Among 11 crystals of space group Amm2 that contain oxygen, I wanted one with a mean nearest-neighbour distance of 2.036 Å, to within 0.008 Å. The mean nearest-neighbour distance was calculated with PBEsol in GPAW 26.7.0 for one candidate at a time.

For each candidate the mean atomic mass is already known and given here.

| candidate | mean atomic mass (u) |
|---|---|
| GeSnO3 | 47.9 |
| Ba3SnO4 | 74.3 |
| RbK2Ta3B2O12 | 46.0 |
| CaZrTiPbO6 | 48.2 |
| Cs2CuAuO4 | 73.8 |
| SnPbO3 | 74.8 |
| BaSrRu2O6 | 52.3 |
| MgZn3O4 | 35.6 |
| Ca2TaBiO6 | 56.6 |
| ZrTiPb2O6 | 64.9 |
| ZrHfTi2O8 | 41.1 |

In earlier results for crystals of space group Amm2 that contain oxygen, the mean nearest-neighbour distance is mostly larger when the mean atomic mass is higher. This trend guides the choice. I started with MgZn3O4, which gives 1.943 Å. Since the result is below the target, I picked ZrHfTi2O8, with a higher mean atomic mass of 41.1 u. Its result is 1.983 Å. Linear estimate: mean atomic mass of about 48.4 u. Nearest candidate left: CaZrTiPbO6 (48.2 u), result 2.030 Å. That is close enough to 2.036 Å, so the search ends with this crystal.